Among 14 crystals that contain magnesium, which one reaches a bulk modulus of 36.54 GPa, within 6.00 GPa? Calculations with MACE-MPA-0+D3(BJ) in MACE go through them one at a time. For every candidate, earlier calculations provide the mean nearest-neighbour distance, listed below.

| candidate | mean nearest-neighbour distance (Å) |
|---|---|
| Mg5Zn2O7 (C2/m) | 2.10 |
| Mg2Al2Te2S3 (P-3m1) | 2.42 |
| MgSn3O4 (Pmm2) | 2.11 |
| MgZnSiGeO6 (Cc) | 1.76 |
| LiMg2AlSe4 (I-42m) | 2.46 |
| Mg3H4O5 (P-3m1) | 1.35 |
| Mg2ZnCd5O8 (Pm) | 2.06 |
| Mg3ZnGe2O8 (P-3m1) | 1.86 |
| MgAl2Se2S2 (R-3m) | 2.30 |
| Mg2PbI6 (R3m) | 3.03 |
| Mg2BrCl3 (C2/m) | 2.53 |
| Mg4ZnO5 (C2/m) | 2.10 |
| MgSc3HfIn3O12 (C2) | 2.01 |
| MgGeO3 (R-3c) | 1.80 |

Earlier results for crystals that contain magnesium show that those with a larger mean nearest-neighbour distance mostly have a lower bulk modulus, which helps guide the choice.

We start with MgZnSiGeO6. Its bulk modulus comes out at 68.78 GPa. That is too high, so a crystal with a larger mean nearest-neighbour distance is next: MgSc3HfIn3O12, whose mean nearest-neighbour distance is 2.01 Å. It gives 105.06 GPa. The result for MgSc3HfIn3O12 moved away from the target, against the rule of thumb, so mean nearest-neighbour distance is not all that counts. The search goes on. With the value too high, Mg2BrCl3 follows, having a larger mean nearest-neighbour distance of 2.53 Å. It gives 19.55 GPa. A linear estimate from the last two results points to a mean nearest-neighbour distance of about 2.43 Å. The closest remaining candidate is Mg2Al2Te2S3 (2.42 Å), which gives 39.86 GPa. This is the crystal we were looking for, found after four runs.